We determine the biaxial strain in the (0001) plane at which the in-plane stress of Ru6WMo (P-6m2) reaches −10.166 GPa to within 1.000 GPa, using PET-OMat-S calculations performed with UPET 0.3.1. Runs could be performed exclusively at -2, -1, +1 and +2 %, and no intermediate settings were considered.

We begin at +1 %, which gives 5.211 GPa. The current value is too high. As more stretching needs more tensile stress, the appropriate next setting is −1 %, for which the calculation returned −3.293 GPa. A linear estimate based on the last two runs places the target near −2.6 %. The closest available setting is −2 %, which yields −10.449 GPa. This value lies within the tolerance, and the search therefore ends after three runs.